# Picking one of the crystals of three elements by its minimum direct gap

There are 12 crystals of three elements to choose from. The target is a minimum direct gap of 2.51 eV, with a tolerance of 0.10 eV. The candidates are calculated one after another with PBE in Quantum ESPRESSO 7.5.

The table below shows the known mean atomic mass of each candidate.

| candidate | structure | mean atomic mass (u) |
|---|---|---|
| Pb3TeSe2 | C2/m | 151.19 |
| Rb3Au3Sb2 | R-3m | 136.35 |
| LuCrO3 | R-3c | 54.99 |
| TiGa2O5 | C2/c | 33.41 |
| K2CO3 | P6_3/mmc | 23.03 |
| Al3P2N | I-4m2 | 26.15 |
| Mg2Zn3O5 | C2/m | 32.47 |
| Si3Ge3N8 | Cc | 29.59 |
| Mg3TeC | Pm-3m | 42.51 |
| Ag2CO3 | P-1 | 45.96 |
| Mg2ZnO3 | Immm | 27.00 |
| SrPbO2 | P4/mmm | 81.70 |

We use a trend to guide the search. For crystals of three elements, earlier results link a higher mean atomic mass to a smaller minimum direct gap in most cases.

1. The first crystal to be calculated is K2CO3. It gives 3.31 eV.
2. The last result is above the target. So I looked for a higher mean atomic mass. LuCrO3 has a mean atomic mass of 54.99 u and gives 1.80 eV.
3. I drew a straight line through the last two results. It meets the target at a mean atomic mass of roughly 39.96 u. Mg3TeC is nearest to this, with 42.51 u, and gives 0.82 eV.
4. For Mg3TeC, the value went further from the target. This does not fit the rule of thumb. The mean atomic mass alone does not decide the result. I continued the search. Since the value is too low, the search moves to a lower mean atomic mass. The next candidate is Mg2ZnO3, with 27.00 u. It gives 3.33 eV.
5. Following a linear estimate, the target should lie at a mean atomic mass of about 32.07 u. No remaining crystal is closer to this than Mg2Zn3O5, at 32.47 u. Its result is 2.65 eV.
6. The value lies above the target. A crystal with a higher mean atomic mass is therefore next. This is TiGa2O5, at 33.41 u. The result is 2.52 eV.

This crystal meets the target. No further candidates need to be checked.